**Which of the crystals that contain aluminium has the shear modulus we are after?**

The task is to find, among 9 crystals that contain aluminium, a crystal whose shear modulus is 18.58 GPa within 1.00 GPa. We use MACE-MPA-0 in MACE and calculate one candidate after the other.

The following table shows the formation energy for all candidates, known from earlier calculations.

| candidate | formation energy (eV/atom) |
|---|---|
| AlIn2BSb4 (P-4m2) | 0.12 |
| ZnAl4Ni (I422) | −0.22 |
| AlGa2Sb2As (Imm2) | −0.22 |
| La3Al (Cu3Au type) | −0.19 |
| Al2CoPt (Heusler) | −0.76 |
| Sc2AlN3 (Immm) | −1.63 |
| TiAl3Ir2 (P-3m1) | −0.49 |
| Al4BiSbAs2 (R3m) | −0.21 |
| Mn2AlGaIn2 (P4mm) | 0.02 |

To choose the next candidate, we use a trend seen in earlier results for crystals that contain aluminium: those with a higher formation energy mostly have a lower shear modulus.

First we calculate Al2CoPt and obtain 42.27 GPa. We need a lower result, which points to a higher formation energy. TiAl3Ir2, with −0.49 eV/atom, gives 59.99 GPa. This goes against the rule of thumb: TiAl3Ir2 takes us further from the target. Clearly the formation energy is not the only factor, and the search goes on. We need a lower result, which points to a higher formation energy. AlIn2BSb4, with 0.12 eV/atom, gives 18.48 GPa. We are within the tolerance now, so the search stops here with this crystal after three runs.